I search for the pressure that brings the change in volume per atom of HfSi3C4 (P3m1) to −6.9 % ± 0.3 %, calculating with PET-OMAD-S in UPET. I can run calculations only at the following settings: 5, 10, 15 and 20 GPa.

I start at 20 GPa and obtain −8.6 %. My first run used the setting at one end of the range, and its result came out too low. That leaves only settings on one side, so I ran 15 GPa next, which gives −6.8 %.

It matches the target of −6.9 % within the tolerance. Search complete. Between the runs, an interpolation puts the exact value of −6.9 % at about 15.28 GPa.